At what number of layers does the band gap of HgI2 (P4_2/nmc) come to 1.12 eV? A result within 0.03 eV is accepted, and each run is made with LDA in GPAW. The calculations were performed on structures previously relaxed with r2SCAN+D3(BJ). The settings at which a calculation may be performed are restricted to 1, 2, 3 and 5 layers.

The search is begun at 3 layers, where 1.27 eV is found. As the result lies too high and one run gives no direction, a second calculation is carried out at 5 layers. It yields 1.14 eV. Since this lies within the tolerance, no further run is needed.